This record addresses the following question: at which share of Ba replaced by Sr does the volume per atom of Ba2S3 (I4_1md) reach 25.546 Å³, within 0.200 Å³? The answer is determined by calculations with PET-OMat-S+D3(BJ) in UPET. The search is restricted to the computed settings, namely 0, 25, 50, 75 and 100 %.

Starting at 100 %, the value obtained is 24.348 Å³. A value that is too low at the outermost setting leaves only one direction open. This was the outcome of the first run, and the search continued with 75 %, which gave 25.641 Å³. As the result falls within the tolerance, the search is complete. By interpolation between runs, the setting for exactly 25.546 Å³ is about 76.8 %.